For SiO2 (rutile), the volume per atom depends on the biaxial strain in the (001) plane. The aim is to find the setting that gives 7.55 Å³ within a tolerance of 0.01 Å³, and BKS calculations in LAMMPS 22 Jul 2025 are used for this. It is assumed that runs are possible at -0.75, 0, +0.75 and +1.5 % and at no other settings.

First, the calculation is carried out at +0.75 %. The result is 7.71 Å³. The next setting is fixed by the observation that stretching a crystal usually gives it more volume. As the present value is too high, the run is made at 0 %. It gives 7.62 Å³. A straight line through the last two runs reaches the target at about −0.58 %. The nearest available setting is −0.75 %, which gives 7.55 Å³. Since this lies within the tolerance, no further run is needed.